Finding the strain along [0001] under uniaxial stress that gives CdCO3 (R-3c) its target volume per atom

We want the strain along [0001] under uniaxial stress at which the volume per atom of CdCO3 (R-3c) comes to 11.566 Å³, give or take 0.006 Å³. Calculations with PBEsol in VASP should tell us. The choice is restricted to the settings we can actually run, which are -0.75, 0, +0.75 and +1.5 %.

Our first run is at 0 %. It comes out at 11.491 Å³. So far the result is too low. We know that stretching a crystal usually gives it more volume, so that points to +0.75 % as the next setting. It gives 11.529 Å³. A straight line through the last two runs reaches the target at about +1.48 %. The nearest available setting is +1.5 %, which gives 11.568 Å³. That is inside the tolerance, so the search stops here after three runs.